Calculations with r2SCAN in GPAW 26.7.0 were run one candidate at a time to find which of 8 point defects in crystals that contain carbon had a maximum gap near the Fermi level of 2.02 eV, within 0.05 eV. Before the search began, we collected the change in volume per atom of each candidate from earlier calculations, as shown in the table.

```json
[
  {"candidate": "MgCdC2O6", "crystal structure": "R-3", "defect": "Ca-doped, cell of 40 atoms", "change in volume (%)": 3.853},
  {"candidate": "Si2PbC3", "crystal structure": "P6_3mc", "defect": "N-doped, cell of 36 atoms", "change in volume (%)": -0.066},
  {"candidate": "Si5SnC6", "crystal structure": "P31m", "defect": "P-doped, cell of 36 atoms", "change in volume (%)": 3.384},
  {"candidate": "Si4SnC5", "crystal structure": "P3m1", "defect": "8.33% Ga", "change in volume (%)": 1.103},
  {"candidate": "SiC", "crystal structure": "zinc blende", "defect": "B-doped, cell of 32 atoms", "change in volume (%)": -2.017},
  {"candidate": "ZrSiC2", "crystal structure": "R3m", "defect": "Ga-doped, cell of 28 atoms", "change in volume (%)": 1.280},
  {"candidate": "C", "crystal structure": "Ia-3", "defect": "B-doped, cell of 32 atoms", "change in volume (%)": 0.846},
  {"candidate": "CaH2CClO3", "crystal structure": "C2/m", "defect": "Te-doped, cell of 32 atoms", "change in volume (%)": 4.064}
]
```

Among point defects in crystals that contain carbon, earlier results indicated that the maximum gap near the Fermi level was mostly larger where the change in volume per atom was larger. The search was guided by this.

The search began with Ca-doped MgCdC2O6. Its maximum gap near the Fermi level was calculated as 4.29 eV.

Because the last result was too high, N-doped Si2PbC3, with a smaller change in volume per atom of -0.066 %, was calculated next and gave 0.23 eV.

Drawing a straight line through the last two results gave a change in volume per atom of about 1.662 % for the target. We chose Ga-doped ZrSiC2, whose change in volume per atom of 1.280 % was nearest among those left, and obtained 1.34 eV.

With the result too low, we chose P-doped Si5SnC6, whose change in volume per atom of 3.384 % was larger. Its calculation gave 2.53 eV.

The search ended without a match. From the results so far and the rule that guided the search, the wanted crystal was expected to have a change in volume per atom between 1.280 % and 3.384 %, but none of the untried candidates fell in that range. The closest result was that of P-doped Si5SnC6, at 2.53 eV.